Which of 9 crystals that contain beryllium has a shear modulus of 72 GPa, within 2 GPa, was determined by calculating the shear modulus of the candidates one by one with MACE-MPA-0 in MACE.

Earlier calculations provide the mean nearest-neighbour distance for every candidate. These values are given below.

```
candidate      structure  mean nearest-neighbour distance (Å)
ZnBeSn2As4         I-42m                                2.405
BeAg2SiO4             Pc                                1.839
Zn3Be3Te2Se3S       P31m                                2.329
Be4TeS7            F-43m                                2.130
BeHgS2               R3m                                2.230
Be3HgTe2S2           R3m                                2.336
MgBe3O4               Cm                                1.690
ZnBeS2              P3m1                                2.176
BeCo2O3             Imm2                                1.777
```

For crystals that contain beryllium, earlier results indicate that the shear modulus is mostly lower when the mean nearest-neighbour distance is larger. This relation was applied in selecting the candidates. A value of 26 GPa was obtained for the first candidate, Be3HgTe2S2. This result is too low, so a crystal with a smaller mean nearest-neighbour distance was chosen next: BeCo2O3, whose mean nearest-neighbour distance is 1.777 Å. It gave 39 GPa. The result lay below the target. Accordingly, a candidate with a smaller mean nearest-neighbour distance was selected, namely MgBe3O4 (1.690 Å), which gave 83 GPa. The search was ended without a match after three runs. From the results obtained and the rule used to guide the search, the wanted crystal would be expected to have a mean nearest-neighbour distance between 1.690 Å and 1.777 Å, but none of the untried candidates falls within this interval. The closest value was found for MgBe3O4, at 83 GPa.